The runs below search 10 crystals that contain selenium for one with a volume per atom of 25.06 Å³, within 0.30 Å³. Candidates are taken in turn, and each is calculated with rev-vdW-DF2 in VASP.

Before any calculation of the target property, the mean atomic mass of every candidate was already available, as listed below.

```json
[
  {"candidate": "Al5In3Se8", "structure": "Cm", "mean atomic mass (u)": 69.4},
  {"candidate": "Zn2TeSe", "structure": "C2/m", "mean atomic mass (u)": 84.3},
  {"candidate": "Sn2TeSe", "structure": "C2/m", "mean atomic mass (u)": 111.0},
  {"candidate": "VSnSe2S2", "structure": "P-3m1", "mean atomic mass (u)": 65.3},
  {"candidate": "NbFeSe2S2", "structure": "P2/m", "mean atomic mass (u)": 61.8},
  {"candidate": "MnNiSe2", "structure": "R3m", "mean atomic mass (u)": 67.9},
  {"candidate": "Nb3MoSe8", "structure": "Pmm2", "mean atomic mass (u)": 83.9},
  {"candidate": "HfTiSe3S", "structure": "C2/m", "mean atomic mass (u)": 82.6},
  {"candidate": "Mn2Ge2TeSe3", "structure": "Pm", "mean atomic mass (u)": 77.5},
  {"candidate": "Ti2WMoSe8", "structure": "P-6m2", "mean atomic mass (u)": 83.9}
]
```

Among crystals that contain selenium, earlier results indicate that a higher mean atomic mass mostly goes with a larger volume per atom, so the search was steered by the mean atomic mass of each candidate. A first calculation, for HfTiSe3S, returns 22.57 Å³. The result is too low. A crystal with a higher mean atomic mass is chosen next, namely Sn2TeSe, with 111.0 u, and the calculation gives 29.33 Å³. A straight line through the last two results puts the target at a mean atomic mass of about 93.1 u. Of the candidates left, Zn2TeSe comes closest, with 84.3 u, and gives 23.91 Å³. The search therefore closed without finding a suitable crystal. Both the rule that guided it and the values obtained so far suggest a mean atomic mass between 84.3 u and 111.0 u, yet none of the candidates still untried lies within those bounds. The value for Zn2TeSe, 23.91 Å³, was the closest one reached.